# Finding the share of S replaced by Se that gives Mo2TeS3 (single layer) a chosen lattice parameter a

For Mo2TeS3 (single layer), a lattice parameter a of 3.238 Å is targeted, with a tolerance of 0.003 Å. The share of S replaced by Se is varied, and each setting is calculated with PBEsol in Quantum ESPRESSO. The calculations are available only at the following settings: 0, 16.7, 66.7, 83.3 and 100 %.

The initial setting is 100 %. It gives 3.324 Å. The first run was made at an extreme setting. Its result was too high. This left only the settings on one side as candidates. The next choice was 83.3 %, which gave 3.309 Å. A straight line through the last two runs reaches the target at about 4 %. The nearest available setting is 0 %, which gives 3.228 Å. A linear estimate puts the target at roughly 10 %. The nearest setting, 16.7 %, gives 3.245 Å. The target of 3.238 Å is not reached within the tolerance by any available setting. It lies between the results for 0 % and 16.7 %, which are neighbours in the range. The result for 16.7 % is nearer, at 3.245 Å. A linear estimate puts the target at about 10 %.